To find the biaxial strain in the (0001) plane that brings the minimum direct gap of HfTiMn2O6 (R3) to 0.780 eV within 0.004 eV, a series of LDA calculations was run in VASP. Calculations are, however, available only at -1, -0.5, 0, +0.5 and +1 %, so the answer must be drawn from these settings alone.

At 0 %, the calculation yields 0.753 eV. The result lies below the target, but one run cannot indicate the direction to move. A second run at −1 % gives 0.663 eV.

On a linear estimate, the target should be met at approximately +0.30 %. The closest setting on offer is +0.5 %, and there the result is 0.772 eV. The last step went in the right direction but not far enough, so the next run is at +1 %, further on. It gives 0.781 eV. With the target met to within the tolerance, nothing further is required.